### Finding the pressure that gives InCuSn (P4mm) the wanted lattice parameter c

I looked for the pressure that brings the lattice parameter c of InCuSn (P4mm) to 12.02 Å, within 0.01 Å, using PBEsol in GPAW. Only 0, 1, 2 and 4 GPa are available as settings for the runs, so intermediate values can't be checked directly.

I started at 1 GPa and got 11.95 Å. The current value is too low, and pressure usually shortens the lattice parameters. That makes 0 GPa the sensible next step. It gave 12.02 Å. Good enough, as it's inside the tolerance, and the search ends there.